This workflow looks for the biaxial strain in the (001) plane that brings the mean nearest-neighbour distance of Sn2Sb2Se5 (Cm) to 2.7676 Å, with a tolerance of 0.0007 Å. The calculations use PBEsol in VASP. The set of settings for which runs can be carried out is fixed to 0, +0.8, +1.6 and +2.4 %.

The starting point is 0 %, and the result there is 2.7776 Å. With the first run at the edge of the available settings already too high, the search can only continue in one direction. It proceeds to +1.6 %, where the result is 2.7672 Å. This value matches 2.7676 Å within the tolerance, which ends the search.